This entry seeks the share of Zn replaced by Cd at which MgZn3O4 (Pm) has a volume per atom of 12.1 Å³. A deviation of 0.2 Å³ is accepted. The runs use MACE-MPA-0+D3(BJ) in MACE. Each run must use one of the settings 0, 16.7, 50, 83.3 and 100 %.

The first run, at 50 %, gives 13.6 Å³. The value is too high. One run gives no direction. The second run, at 16.7 %, yields 12.6 Å³. Drawing a straight line through the last two results gives about 0 %. The closest setting available is 0 %. It yields 12.1 Å³. This value counts as a match for the target of 12.1 Å³. The search ends here.